**Finding the strain along [001] under uniaxial stress at which Sc4AlInN6 (C2/m) reaches a target mean nearest-neighbour distance**

Using the unnamed code with r2SCAN, we search for the strain along [001] under uniaxial stress that gives Sc4AlInN6 (C2/m) a mean nearest-neighbour distance of 2.1910 Å, accepting any result within 0.0003 Å of this value. Only the settings -2, -1, 0, +1 and +2 % are admissible in the runs, which means that the search proceeds over these values alone.

The search opens with a run at 0 %, which gives 2.1843 Å.

As the current result is too low and stretching a crystal usually moves its atoms apart, the search continues on the side this indicates, with +2 %. That run gives 2.1911 Å.

With this value inside the tolerance, the search is complete after two runs.

An interpolation between the calculated points indicates that the value would equal 2.1910 Å at roughly +1.97 %.